The question in this part is which of 9 crystals with the half-Heusler structure has a formation energy of -0.99 eV/atom, within 0.03 eV/atom, where the formation energy is calculated for one candidate at a time with revTPSS in VASP. For each of the candidates, the volume per atom had already been calculated previously, and the values are listed below.

\begin{tabular}{lr}
\hline
candidate & volume per atom (Å³) \\
\hline
PtIrSi & 14.8 \\
PdPtSi & 15.1 \\
TiPtSi & 16.7 \\
MnCoTe & 16.0 \\
PtRhSi & 14.7 \\
HfPtSi & 18.3 \\
CoPtSi & 13.5 \\
MnCoS & 13.0 \\
ZrPtSi & 18.7 \\
\hline
\end{tabular}

Previous results for crystals with the half-Heusler structure reveal a tendency for a larger volume per atom to accompany a lower formation energy, and the candidates were chosen with this in mind.

The first candidate is PtRhSi, whose formation energy comes out as -0.78 eV/atom. This is too high, so the next candidate should have a larger volume per atom: MnCoTe, with a volume per atom of 16.0 Å³, which gives -0.10 eV/atom. The value for MnCoTe moved away from the target instead of toward it, so the volume per atom is not the whole story, and further candidates were tried. Since the result is too high, I chose a crystal with a larger volume per atom next, namely ZrPtSi (18.7 Å³), and it gives -0.99 eV/atom. This is close enough to the target of -0.99 eV/atom, so this crystal is the one that was sought, found after three runs.